The question to be answered is which of 9 crystals of the Cu3Au type that contain zinc has a density of states near the Fermi level of 0.766 states/eV per atom, within 0.030 states/eV per atom. The density of states near the Fermi level is calculated for one candidate at a time with WC in Elk 10.4.9. The geometries were taken from an earlier relaxation carried out with PBEsol.

The search is guided by the mean atomic mass, which is known for each candidate and given in the table below.

```
candidate  mean atomic mass (u)
HfZn3                      93.7
MnZn3                      62.8
Zn3Sb                      79.5
NbZn3                      72.3
ZrZn3                      71.8
ZnNi3                      60.4
TiZn3                      61.0
TaZn3                      94.3
ZnFe3                      58.2
```

The selection is guided by earlier results for crystals of the Cu3Au type that contain zinc, in which a higher mean atomic mass mostly accompanies a lower density of states near the Fermi level.

A first calculation is made for MnZn3, giving 0.556 states/eV per atom. This is too low, so a crystal with a lower mean atomic mass is taken next: ZnFe3, whose mean atomic mass is 58.2 u. It gives 0.961 states/eV per atom. If the last two results are joined by a straight line, the target corresponds to a mean atomic mass of roughly 60.4 u. Among those not yet calculated, ZnNi3 (60.4 u) is nearest, and the result is 1.032 states/eV per atom. Against expectation, ZnNi3 has taken the search further from the target. Thus the mean atomic mass alone does not decide the outcome, and further candidates must be tried. Since the result exceeds the target, the next candidate should have a higher mean atomic mass. TiZn3 is chosen (61.0 u), and 0.766 states/eV per atom is obtained. This crystal meets the target within the tolerance, and no further candidates are examined after four runs.